# Searching among crystals that contain scandium for a given band gap

The task is to find, among 8 crystals that contain scandium, a crystal whose band gap is 1.376 eV within 0.100 eV. Each candidate is calculated in turn with r2SCAN, using VASP. Before these calculations were made, each structure was relaxed using PBEsol. We start from the following table, which gives the known mean atomic mass of each candidate.

```
candidate	structure	mean atomic mass (u)
Sc2In2BN5	R3m	40.04
Sc2AlGa3N6	Cm	34.18
Na2ScAgF6	Fm-3m	31.28
Sc5In2N7	I4/mmm	39.46
Sc3CuAu2Si3	Amm2	75.18
SmScCo4	F-43m	71.84
LaYSc2O6	P-3m1	41.37
ScNbO4	Pmn2_1	33.64
```

In earlier results for crystals that contain scandium, those with a higher mean atomic mass have mostly had a smaller band gap, so we choose candidates with this in mind.

1. For the first candidate, SmScCo4, we obtain a band gap of 0.000 eV.
2. Too low, so a lower mean atomic mass is wanted. We take Sc2In2BN5 (40.04 u), which yields 1.323 eV.

That matches the target of 1.376 eV, so this crystal is the one sought.